I searched for the biaxial strain in the (001) plane at which the density of Ni3PtSi3Ge (Pm) comes to 8.50 g/cm³, with a tolerance of 0.02 g/cm³, running PBEsol in VASP. My runs are limited to -1, 0, +1 and +2 %, with nothing in between.

My first run was at -1 %, which gives 8.55 g/cm³. The current value is too high. I went to +1 % because stretching a crystal usually lowers its density, and that run returned 8.38 g/cm³. A linear estimate from the last two runs gives roughly -0.4 %, so the next run was at 0 %, the closest I can do, with 8.46 g/cm³. The target of 8.50 g/cm³ lies between the results for -1 % and 0 %, which are neighbouring settings, but neither result is within the tolerance. The closer one is 0 %, with 8.46 g/cm³. A straight line between the two results reaches the target at about -0.4 %.